Goal: find the biaxial strain in the (001) plane at which Sc5InN6 (C2/m) has a density of 5.031 g/cm³, within 0.010 g/cm³. We use MACE-MPA-0+D3(BJ) calculations in MACE 0.3.16. Values are available at -1.6, -0.8, 0, +0.8 and +1.6 %. Other settings have no entries.

At -0.8 %, the first run gives 5.210 g/cm³.

The last value was too high. It is known that stretching a crystal usually lowers its density. The next run therefore uses 0 %, and the result is 5.150 g/cm³.

A straight line through the last two runs reaches the target at about +1.59 %. The nearest available setting is +1.6 %. It gives 5.032 g/cm³.

The result is within the tolerance, so no further run is needed.

The following table gives every run in order.

```
strain (%)  density (g/cm³)
-0.8                  5.210
0                     5.150
1.6                   5.032
```